Which crystal should we pick? The candidates are 11 crystals that contain platinum. The goal is a volume per atom of 13.4 Å³, within 0.2 Å³. We compute the volume per atom of each candidate separately, with PBEsol in VASP.

The table below lists the mean atomic mass of each candidate. These values are already known.

| candidate | structure | mean atomic mass (u) |
|---|---|---|
| BeGaPt2 | Heusler | 117.22 |
| Fe9Pd2Pt | P4/mmm | 75.88 |
| Mg2PtPb | P6_3/mmc | 112.72 |
| TiAlPt4 | F-43m | 142.53 |
| ZrPt2GeN4 | Cm | 76.26 |
| Fe5CoCuPt | P4/mmm | 74.60 |
| Ni5PtSi4Ge2 | Pm | 62.18 |
| Zr2NiPt | P4/mmm | 109.06 |
| Co3PtSi2Ge2 | Pm | 71.66 |
| CoPt7 | Fm-3m | 178.06 |
| PtMo6Si | Pm-3 | 99.86 |

For crystals that contain platinum, past results show a trend. When the mean atomic mass is higher, the volume per atom is mostly larger as well. We let this guide the search.

1. We begin with Co3PtSi2Ge2. Its calculated volume per atom is 12.9 Å³.
2. Since the value is too low, a crystal with a higher mean atomic mass is chosen next. This is ZrPt2GeN4, with 76.26 u, and it gives 13.4 Å³.

This crystal is the one we were looking for.